At which biaxial strain in the (0001) plane does the minimum direct gap of Li2TaNbO6 (R3) reach 4.04 eV, within 0.01 eV? This is answered with PBE calculations in the unnamed plane-wave code. Runs are available only at 0, +1.5, +3 and +4.5 %.

The search begins at 0 %, with a result of 4.15 eV. Run one sat at the edge of the available settings and came out too high. With one side left to search, +1.5 % is next. Result: 4.11 eV. From a straight line through the two latest results, the target is expected near +4.1 %. At +4.5 %, the nearest setting available, the result is 3.94 eV. By a linear estimate the target lies at about +2.7 %. The next run is at the nearest available setting, +3 %: 4.04 eV. The result lies within tolerance. Total: four runs.